The task is to pick out, from 15 crystals that contain indium, one with a volume per atom of 26.50 Å³ within 0.80 Å³. The candidates are calculated singly with MACE-MPA-0 in MACE 0.3.16. The mean atomic mass is already known for every candidate and is listed below.

| candidate | structure | mean atomic mass (u) |
|---|---|---|
| Al2In5Sb7 | R3m | 106 |
| AlGa2InAs4 | Pm | 73 |
| Al2GaInP3N | Pm | 43 |
| InBSbP | R3m | 70 |
| Li4ZnIn2Co | R3m | 48 |
| AlIn4SbP4 | Cm | 73 |
| LuYIn2 | Heusler | 123 |
| In2SbAs | R3m | 107 |
| InAu3 | Cu3Au type | 176 |
| GaInAsN | P3m1 | 68 |
| AlGa4In3Sb8 | Cm | 102 |
| Sc5In2N7 | R-3m | 39 |
| Al3In | Cu3Au type | 49 |
| ZnIn2Se4 | I-4 | 87 |
| Y3ScIn2N6 | Pmmm | 52 |

We lean on earlier results for crystals that contain indium, in which a higher mean atomic mass mostly goes together with a larger volume per atom.

Starting with Al2In5Sb7, we get a volume per atom of 34.25 Å³.

Too high. Going to a lower mean atomic mass, we tried GaInAsN (68 u) and got 19.52 Å³.

A straight line through the last two results puts the target at a mean atomic mass of about 86 u. Of the candidates left, ZnIn2Se4 comes closest, with 87 u, and it gives 28.55 Å³.

To bring the value down to the target, we chose a crystal with a lower mean atomic mass, namely AlIn4SbP4 at 73 u. The result is 26.88 Å³.

With that, we have found the crystal we wanted, and no further candidates need checking.